## Locating the pressure at which Ba2N (R-3m) attains a prescribed c-axis product of resistivity and mean free path

We ask what pressure brings the c-axis product of resistivity and mean free path of Ba2N (R-3m) to 88.89 ×10⁻¹⁶ Ω m², allowing a deviation of 3.00 ×10⁻¹⁶ Ω m². The answer is sought through calculations with PBE in VASP 6.6.1. Only the settings 0, 0.5, 1 and 2 GPa are open to calculation, which means that the value in question has to be located within this fixed set.

At 0 GPa, the starting point, the result is 125.20 ×10⁻¹⁶ Ω m². The search began at an end of the available settings, where the result proved too high. With every remaining option on the opposite side, the natural next step was 1 GPa, and it produced 88.13 ×10⁻¹⁶ Ω m². The result falls within the tolerance of the target, and the search is complete after two runs. An interpolation between the runs places the point of exactly 88.89 ×10⁻¹⁶ Ω m² at about 0.979 GPa.